The task: find the biaxial strain in the (10-10) plane at which In4CdAs4S (R3m) has a volume per atom of 28.118 Å³, give or take 0.020 Å³. Each trial is a PBEsol calculation run in VASP. Only the settings 0, +0.5, +1 and +1.5 % are open to us, so we work with these.

The first run, at 0 %, gives 27.629 Å³. The value so far is too low. Since stretching a crystal usually gives it more volume, the next setting should be +1 %. It gives 27.948 Å³. From the last two results, a straight line suggests about +1.53 %. So we try +1.5 %, the nearest available setting. The result is 28.113 Å³. The result falls within the tolerance, so the search is finished after three runs.